A value of the biaxial strain in the (0001) plane is sought for which SiC (P3m1) has a volume per atom of 10.757 Å³, within 0.010 Å³. The volume per atom is calculated with MACE-MPA-0 using MACE. Only the settings -0.5, 0, +0.5 and +1 % can be used for runs.

A first calculation is made at +0.5 %, with the result 10.663 Å³.

The current value being too low, the next setting is taken on the side indicated by the fact that stretching a crystal usually gives it more volume. At +1 %, 10.757 Å³ is found.

Agreement with the target within the tolerance is reached, and the search is closed, two runs having been made.